Here the goal is an ionisation energy of 6.667 eV, to within 0.200 eV, and the candidates are 12 films with (100) faces that contain oxygen. Using PBEsol in the unnamed code, we calculate them one at a time. From previous calculations, the candidates have these values of mean nearest-neighbour distance:

| candidate | crystal structure | film | mean nearest-neighbour distance (Å) |
|---|---|---|---|
| Bi2SO2(100) | Pnnm | 5.7 Å | 2.2871 |
| Sr2SeO3(100) | – | 10 Å, Se at the surface | 1.9537 |
| Sc2O3(100) | C2/m | 22.5 Å | 2.0289 |
| Ga2O3(100) | Pbcn | 7.4 Å | 1.8938 |
| Bi2SeO2(100) | I4/mmm | 3.9 Å | 2.2662 |
| HfTiO4(100) | C2/m | 6.0 Å | 1.8890 |
| Li2MgZrO4(100) | I-4m2 | 10.5 Å | 2.0554 |
| NbGaO4(100) | I-4m2 | 3.8 Å | 1.8813 |
| KAg2AsO4(100) | I-42m | 14.7 Å | 1.9724 |
| Ca4Bi2O(100) | I4/mmm | 9.4 Å | 2.6692 |
| GeO2(100) | rutile | 8.9 Å | 1.8538 |
| BaY2NiO5(100) | Immm | 3.7 Å | 2.1489 |

Earlier results for films with (100) faces that contain oxygen offer a useful guide: those with a larger mean nearest-neighbour distance mostly have a lower ionisation energy.

1. The first candidate is GeO2(100), with an ionisation energy of 8.397 eV.
2. The result is above the target, so we turn to a crystal with a larger mean nearest-neighbour distance, namely Li2MgZrO4(100) (2.0554 Å), which gives 5.282 eV.
3. The last two results, joined by a straight line, reach the target at a mean nearest-neighbour distance of about 1.9658 Å. Among the remaining crystals, KAg2AsO4(100) is nearest with 1.9724 Å, giving 5.172 eV.
4. Contrary to the rule of thumb, KAg2AsO4(100) takes us further from the target. The mean nearest-neighbour distance is clearly not the whole story, but the search continues. Since the value falls short, we look for a smaller mean nearest-neighbour distance and choose NbGaO4(100), with 1.8813 Å. Its result is 7.906 eV.
5. Drawing a straight line through the last two points suggests a mean nearest-neighbour distance of roughly 1.9226 Å. The nearest remaining candidate is Ga2O3(100) (1.8938 Å), which gives 6.608 eV.

With this result, the search is over: this is the crystal we wanted, found after five runs.